The question is at which pressure the mean nearest-neighbour distance of ZnTe (P6_3mc) reaches 2.56 Å, within 0.01 Å. We answer it with bond-order calculations in LAMMPS. The available runs are at 0, 2, 4 and 6 GPa only.

Starting from 0 GPa, we obtain 2.61 Å. We are too high at the moment. We know that pressure usually brings the atoms closer together. That points to 4 GPa, which gives 2.56 Å. This is close enough to 2.56 Å, within the tolerance. The search ends after two runs.